### Searching among crystals that contain aluminium for a target longitudinal speed of sound

Which of 9 crystals that contain aluminium has a longitudinal speed of sound of 4.63 km/s, within 0.10 km/s? The longitudinal speed of sound is calculated for one candidate at a time with PBEsol in Quantum ESPRESSO 7.5.

As a guide, the known values of the mean atomic mass are listed below for each candidate.

| candidate | mean atomic mass (u) |
|---|---|
| TiAlCu2 (Heusler) | 50.5 |
| AlPt5P (P4/mmm) | 147.6 |
| InAlN2 (P-4m2) | 42.5 |
| Sc3AlN4 (Imm2) | 27.2 |
| Al4P3N (P-43m) | 26.9 |
| ScAl2InN4 (P3m1) | 33.7 |
| Al2InAsP2 (I-4m2) | 50.9 |
| ScAlRh2 (P4/mmm) | 69.4 |
| ScAl2GaN4 (P-42m) | 28.1 |

Among crystals that contain aluminium, a higher mean atomic mass has mostly gone together with a lower longitudinal speed of sound in earlier results, and the choice of candidates is guided by this. Starting with Al4P3N, we obtain a longitudinal speed of sound of 8.31 km/s. Because this is too high, the search moves to AlPt5P, a crystal with a higher mean atomic mass of 147.6 u. Its result is 4.66 km/s. The search thus ends with this crystal, which meets the target within the tolerance.